## Searching crystals that contain gallium for a chosen formation energy

Here is our question. Which of 12 crystals that contain gallium has a formation energy of -0.242 eV/atom, within 0.040 eV/atom? We calculate the formation energy for one candidate at a time, using PBEsol in VASP 6.6.1.

Earlier calculations give the mean nearest-neighbour distance of each candidate. The table below lists these values.

```
candidate	mean nearest-neighbour distance (Å)
AlGa3As3P (R3m)	2.4132
GaIn3Te2S4 (Cm)	2.4446
AlGaS3 (R-3c)	2.2557
AlGa2BP4 (Pm)	2.1679
Ga6SbAs5 (P3m1)	2.4707
AlGaIn4Sb6 (Cm)	2.7270
LiGaPb2O6 (P-31m)	2.0591
Al3Ga2InAs6 (Pm)	2.4672
AlGa3P4 (Cm)	2.3562
AlGa3As2N2 (Fmm2)	2.1001
Al2Ga4SbN5 (Pm)	1.9769
Al3GaO6 (R3)	1.8731
```

Here is a useful pattern from earlier results. Among crystals that contain gallium, the formation energy is mostly higher when the mean nearest-neighbour distance is larger. This guides the search.

Our first choice is GaIn3Te2S4. For it we obtain -0.480 eV/atom. The result is below what we want. We turn to Ga6SbAs5, which has a larger mean nearest-neighbour distance of 2.4707 Å. Its calculation gives -0.249 eV/atom. This crystal fits. The search is over.